We look among 9 crystals with the zinc-blende structure for one with a lattice parameter a of 5.03 Å, within 0.06 Å. The lattice parameter a is calculated for one candidate at a time, with PET-MAD-S 1.6 in UPET 0.3.1.

Below, each candidate appears with its known mean atomic mass.

| candidate | mean atomic mass (u) |
|---|---|
| ZnSe | 72.2 |
| TaGe | 126.8 |
| NbC | 52.5 |
| InSb | 118.3 |
| HgTe | 164.1 |
| SnC | 65.4 |
| BSb | 66.3 |
| AgBr | 93.9 |
| HgSe | 139.8 |

The choice follows a trend from earlier results for crystals with the zinc-blende structure: where the mean atomic mass is higher, the lattice parameter a is mostly larger.

A first calculation, for BSb, gives 5.25 Å. Since the value is too high, we try NbC. Its mean atomic mass of 52.5 u is lower. The result is 4.83 Å. A linear estimate from the last two results points to a mean atomic mass near 59.1 u. The closest remaining candidate is SnC (65.4 u). Its result is 5.05 Å. The result is close enough to 5.03 Å, so this is the crystal looked for.